# A crystal with a chosen electron affinity among single layers that contain oxygen

For 11 single layers that contain oxygen I look for an electron affinity of 3.390 eV, allowing 0.200 eV. The electron affinity is calculated in GPAW 26.7.0 with PBE+D3(BJ), one candidate after another.

The following table collects the band gaps of the candidates, taken from earlier calculations.

\begin{tabular}{lr}
\hline
candidate & band gap (eV) \\
\hline
AlHO2 & 4.27 \\
CuH2SO5 & 0.61 \\
ZrHfO4 & 4.46 \\
TeO2 & 2.56 \\
ZrMo2O8 & 3.26 \\
ZnSn2O3 & 2.29 \\
BiClO & 2.76 \\
Sb2Te2O & 0.80 \\
PtO2 & 1.69 \\
Ge2CO2 & 1.67 \\
Mg2H2O3 & 2.74 \\
\hline
\end{tabular}

In earlier results for single layers that contain oxygen, crystals with a larger band gap mostly had a smaller electron affinity. I rely on this when picking the next candidate.

1. A first calculation, for Mg2H2O3, gives an electron affinity of 1.087 eV.
2. The value falls short of the target. Next comes Sb2Te2O, with a smaller band gap of 0.80 eV, and it gives 3.752 eV.
3. Since the result lies above the target, I choose a candidate with a larger band gap. It is PtO2 (1.69 eV), and the result is 5.290 eV.
4. Contrary to the rule of thumb, PtO2 lands further from the target. The band gap evidently does not decide everything, and the search goes on. Since the result lies above the target, I choose a candidate with a larger band gap. It is TeO2 (2.56 eV), and the result is 3.418 eV.

So this is the crystal the search was meant to find.